Which biaxial strain in the (001) plane puts the density of VAg3O4 (C2/c) at 6.609 g/cm³, within 0.007 g/cm³? Calculations with PBEsol in VASP settle it. Runs are only available at -2.25, -1.5, -0.75 and 0 %.

Starting at 0 %: 6.512 g/cm³.

Since stretching a crystal usually lowers its density and the value so far is too low, -0.75 % is the next setting to try. It gives 6.559 g/cm³.

Drawing a straight line through the last two results gives about -1.55 %. At -1.5 %, the closest setting, the result is 6.605 g/cm³.

That is close enough, so the search stops after three runs.